The search covers 14 crystals that contain silicon, of which one with a band gap of 1.17 eV, to within 0.20 eV, is required. Each candidate is calculated individually with r2SCAN in VASP. Relaxation of the crystal structures was carried out in advance with PBE. The table below gives the mean atomic mass of every candidate, which is known in advance.

```
candidate   structure  mean atomic mass (u)
ScNbSi2O8       I-4m2                 26.84
Co3NiSi8         R-3m                 38.35
LuTaSi2O8       I-4m2                 45.01
Si5SnC6            Pm                 27.60
ZrSiGeO6           P2                 31.99
LaNi2Si2       I4/mmm                 62.49
HfSiC2         P6_3mc                 57.65
Mn6AlSi          Pm-3                 48.09
SnGeSiC         P-4m2                 57.86
Co2NiSi6        P-3m1                 38.34
SiO2         I4_1/amd                 20.03
CoPtSi2        Pmc2_1                 77.55
Si4Ge3Sn           Cm                 56.12
ScInSiGeO7         P1                 33.86
```

Among crystals that contain silicon, a higher mean atomic mass has in earlier results mostly gone together with a smaller band gap. The search draws on this tendency. The search begins with SnGeSiC, whose band gap is calculated to be 0.00 eV. Being too low, this value points to a crystal with a lower mean atomic mass. Mn6AlSi, with 48.09 u, is calculated next and gives 0.00 eV. To raise the result, the search moves to a lower mean atomic mass, selecting Co3NiSi8 (38.35 u). The value obtained is 0.00 eV. Since the value falls short of the target, the next candidate should have a lower mean atomic mass. The choice falls on Si5SnC6 (27.60 u), which gives 1.21 eV. This crystal is therefore the one sought, and the search ends.